A numerical search through crystals of space group C2 for a wanted band gap

The question is which of 10 crystals of space group C2 has a band gap of 4.7 eV, within 0.1 eV. I calculate the band gap for one candidate at a time with WC in Quantum ESPRESSO. The geometries had been relaxed with r2SCAN before I ran these calculations.

Known beforehand is the mean atomic mass of each candidate, as listed here:

| candidate | mean atomic mass (u) |
|---|---|
| MgZnFe2F10 | 28.0 |
| TaNb3As2P2 | 83.9 |
| Ta2Nb4CN2 | 85.9 |
| YScSi2O7 | 27.5 |
| MgCdSi2As2P2 | 50.6 |
| Cd2SiGeAs2P2 | 67.2 |
| Mg2Cd2HgTe5 | 111.2 |
| MgZnCo2F10 | 28.4 |
| YInSi2O7 | 33.8 |
| Mg2Cd2HgSe5 | 86.9 |

Among crystals of space group C2, a higher mean atomic mass has mostly gone with a smaller band gap in earlier results. I let this guide my choice.

The first candidate is Mg2Cd2HgTe5, which gives 0.9 eV.

The last value is too low. I continue with YInSi2O7, whose mean atomic mass of 33.8 u is lower, and get 3.6 eV.

Too low. The next candidate has a lower mean atomic mass: YScSi2O7 (27.5 u). The result is 4.7 eV.

That matches the target of 4.7 eV within the tolerance, and I stop after three runs.